The question is which of 10 crystals of space group P3m1 that contain bismuth has an elastic constant C12 of 69.2 GPa, within 2.0 GPa. The elastic constant C12 is calculated for one candidate at a time, with PET-MAD-S 1.6 in UPET 0.3.1. The table below gives the volume per atom for each candidate. These values come from earlier calculations.

| candidate | volume per atom (Å³) |
|---|---|
| AlInBiAs | 30.3 |
| Na3Li3Bi2 | 26.0 |
| Al2BiAs | 27.4 |
| GaInBiP | 28.7 |
| AuPdSnBi | 23.0 |
| InCuPdBi | 20.5 |
| CuAuSnBi | 22.1 |
| GaInBi2 | 35.3 |
| AlIn2Bi3 | 36.2 |
| AlGa4BiN6 | 12.5 |

For crystals of space group P3m1 that contain bismuth, earlier results link volume per atom and elastic constant C12. When the volume per atom is larger, the elastic constant C12 is mostly lower. This guides the search. The search begins with AlGa4BiN6, which gives 110.0 GPa. This result is too high. A crystal with a larger volume per atom is tried next. That is CuAuSnBi, with a volume per atom of 22.1 Å³. It gives 68.0 GPa. The value meets the target of 69.2 GPa. The search ends with this crystal.